Which of these 10 crystals of space group P-3m1 that contain selenium has a volume per atom of 28.08 Å³, give or take 0.50 Å³? We work through them one by one with MACE-MPA-0 runs in MACE 0.3.16. Here is the mean atomic mass for every candidate, known before the search:

| candidate | mean atomic mass (u) |
|---|---|
| MgCdSe2 | 73.66 |
| Pb3Se2S | 135.27 |
| Ni4Te3Se | 87.07 |
| Sn3Se2S | 91.02 |
| CsAu3Se2 | 146.96 |
| Ge3Se2S | 67.98 |
| AlAuSe2 | 95.47 |
| Cd2SnTeSe2 | 104.85 |
| Cd3Se2S | 87.87 |
| VMoSe2 | 76.21 |

For crystals of space group P-3m1 that contain selenium, past results show mean atomic mass and volume per atom mostly rising together: a higher mean atomic mass, a larger volume per atom. That steers the search.

VMoSe2 goes first and gives 16.38 Å³.

That falls short. Trying a higher mean atomic mass with Pb3Se2S (135.27 u) gives 29.23 Å³.

The last result is above the target, so the search moves to a lower mean atomic mass. Cd2SnTeSe2, with 104.85 u, gives 26.72 Å³.

Search closed after three runs without a hit. Going by the results so far and the rule we used to steer the search, the crystal we want should have a mean atomic mass between 104.85 u and 135.27 u, but none of the remaining candidates falls in that window. The closest was Pb3Se2S, at 29.23 Å³.